Question: which of the 13 films that contain gallium has an ionisation energy of 5.302 eV, within 0.070 eV? The ionisation energy is calculated with HSE06@PBE in GPAW 26.7.0, one candidate at a time. Structural relaxation was done separately, with PBE.

The band gap of each candidate is known from earlier calculations:

```
candidate        crystal structure                    film  band gap (eV)
Ga3AlN4(11-20)                P3m1                   6.4 Å           3.16
Al2GaAs2P(010)                Imm2                   6.0 Å           1.12
Ga5AsP4(100)                  Imm2                   3.9 Å           2.54
Ga2O3(001)                    C2/m                  11.4 Å           2.62
Ga3In2P5(010)                   Cm                   6.0 Å           1.24
Ga2InAsP2(100)                   –  8 Å, As at the surface           1.93
GaBAs2(11-20)                  R3m                  14.9 Å           0.77
Al2GaAs3(100)                I-4m2                   4.1 Å           2.49
GaIn2AsP2(100)                Imm2                   8.3 Å           1.85
GaAlN2(11-20)                  R3m                   9.5 Å           3.19
GaInN2(11-20)                  R3m                   6.8 Å           1.65
Ga2Te3(010)                     Cc                  19.3 Å           1.17
AlGa2Sb3(11-20)               P3m1                   6.6 Å           0.59
```

The choice is guided by earlier results for films that contain gallium, in which those with a larger band gap mostly also have a higher ionisation energy. Starting with Ga3In2P5(010), the ionisation energy comes out as 5.754 eV. The result exceeds the target. Next: AlGa2Sb3(11-20), whose band gap is smaller (0.59 eV). Result: 5.002 eV. Estimate (straight line, last two results): band gap of 0.85 eV. Remaining candidate closest to it: GaBAs2(11-20), 0.77 eV. Result: 4.875 eV. Result for GaBAs2(11-20): further from the target, against expectation from band gap. The search continues nonetheless. Since the last result is too low, the next candidate has a larger band gap: Ga2Te3(010), at 1.17 eV, giving 5.277 eV. The target is 5.302 eV, and this crystal meets it. Total: four runs.